For Zn3CdO4 (R3m), the biaxial strain in the (0001) plane was sought at which the density equalled 5.95 g/cm³ to within 0.01 g/cm³. All runs used MACE-MPA-0+D3(BJ) in MACE 0.3.16. No runs could be made outside the settings -1.5, -0.75, 0, +0.75 and +1.5 %.

Run one was done at 0 % and gave 5.88 g/cm³.
It was known that stretching a crystal usually lowers its density. As the current value was too low, the search moved to -0.75 %, which gave 5.93 g/cm³.
The change was in the right direction but too small. A run further on, at -1.5 %, gave 5.99 g/cm³.
The search ended without a match. -1.5 % and -0.75 % were adjacent settings whose results bracketed 5.95 g/cm³, yet both fell outside the tolerance. -0.75 % came closest at 5.93 g/cm³, and a straight line between the two results reached the target at roughly -1.00 %.